We're looking among 14 crystals that contain nitrogen for one with a mean nearest-neighbour distance of 2.298 Å, to within 0.020 Å. We work through them one by one, using PET-OMat-S in UPET. For guidance, this is the known mean atomic mass of each candidate:

<table>
<tr><th>candidate</th><th>mean atomic mass (u)</th></tr>
<tr><td>Sc4GaN5 (C2/m)</td><td>31.96</td></tr>
<tr><td>Ge3N2 (R3m)</td><td>49.18</td></tr>
<tr><td>HoY3N4 (Pm-3m)</td><td>60.96</td></tr>
<tr><td>Al4AsP2N (Pm)</td><td>32.35</td></tr>
<tr><td>Li4LaNbN4 (P2/m)</td><td>31.56</td></tr>
<tr><td>NaScI2N2 (P4/mbm)</td><td>58.29</td></tr>
<tr><td>Sc3GaN4 (Cmmm)</td><td>32.58</td></tr>
<tr><td>ZrNb5N6 (C2/m)</td><td>53.32</td></tr>
<tr><td>B4SbN3 (Cm)</td><td>25.88</td></tr>
<tr><td>ScIn2N3 (Cmc2_1)</td><td>52.77</td></tr>
<tr><td>Y3Sc4InN8 (Pm)</td><td>42.09</td></tr>
<tr><td>Al5GaN6 (P-6m2)</td><td>24.06</td></tr>
<tr><td>NbSi3N4 (Pm-3m)</td><td>29.15</td></tr>
<tr><td>YGaN2 (P3m1)</td><td>46.66</td></tr>
</table>

Here's a helpful pattern: among crystals that contain nitrogen, the mean atomic mass and the mean nearest-neighbour distance tend to rise together. A higher mean atomic mass mostly means a larger mean nearest-neighbour distance.

1. Our first calculation is for YGaN2, and it gives 2.046 Å.
2. This is too low. A crystal with a higher mean atomic mass is next. This is HoY3N4, with a mean atomic mass of 60.96 u. It gives 2.448 Å.
3. A linear estimate from the last two runs points to a mean atomic mass of around 55.62 u. So next is ZrNb5N6, at 53.32 u, and the result is 2.201 Å.
4. The linear estimate from the last two results says mean atomic mass should be about 56.32 u. We take NaScI2N2, with 58.29 u, the closest left, and get 2.307 Å.

This crystal fits, and the search ends after four runs.